# Search over strain along [0001] under uniaxial stress for a target mean nearest-neighbour distance of Zn5CdS6 (R3m)

I wanted to find the strain along [0001] under uniaxial stress at which Zn5CdS6 (R3m) had a mean nearest-neighbour distance of 2.3618 Å, to within 0.0010 Å, and ran MACE-MPA-0 calculations in MACE to find it. I was limited to runs at -1, 0, +1 and +2 %, so no intermediate settings were tried.

The first run, at 0 %, gave 2.3694 Å. Since stretching a crystal usually moves its atoms apart and the current value was too high, the next run went to -1 %. That run gave 2.3611 Å. That was within the tolerance of the target, so the search stopped there. Interpolating between the runs, exactly 2.3618 Å would have been reached at about -0.92 %.